The question here is at which share of Ga replaced by Al the band gap of GaInSe2 (single layer) reaches 1.861 eV, within 0.010 eV. We'll answer it with PBE+rVV10L calculations in VASP 6.6.1. The structures themselves were relaxed beforehand with PBEsol. Keep in mind that the choices are 0, 33.3, 66.7 and 100 %. We can't do a run at any other setting.

Starting at 100 %, we get 2.043 eV.

Too high on the first try, and that was at the end of the range, so there is nothing further in that direction. We go to 33.3 %, which comes out at 1.863 eV.

This result meets the target within the tolerance, and with two runs made, we're finished.